Using PBEsol in VASP 6.6.1, the biaxial strain in the (10-10) plane is varied until the volume per atom of TaSi2 (P6_222) lies within 0.020 Å³ of 14.427 Å³. The available settings were limited to 0, +0.5, +1 and +1.5 %.

At 0 %, the first run yields 14.321 Å³. So far the result is too low, and because stretching a crystal usually gives it more volume, the search moves to +1 %. There the calculation gives 14.549 Å³. According to a straight line through the two latest runs, the target should be met near +0.46 %. The nearest setting, +0.5 %, gives 14.435 Å³. This is within the tolerance, and the search ends after three runs.